**Finding the biaxial strain in the (001) plane that gives Ni8Si7Ge (Cm) the wanted density**

The question for this entry: at which biaxial strain in the (001) plane does the density of Ni8Si7Ge (Cm) reach 6.437 g/cm³, within 0.009 g/cm³? We answer it with PET-OMAD-S calculations in UPET. The setup allows runs at -1.6, -0.8, 0, +0.8 and +1.6 % and at nothing in between.

We start at +0.8 % and get 6.351 g/cm³. The value so far is too low. Since stretching a crystal usually lowers its density, the next setting to try is 0 %, which gives 6.396 g/cm³.

Fitting a straight line to the last two runs gives an estimate of about -0.73 %. We take -0.8 %, as close as we can get, and obtain 6.442 g/cm³. That is close enough to 6.437 g/cm³ to count, so the search ends after three runs.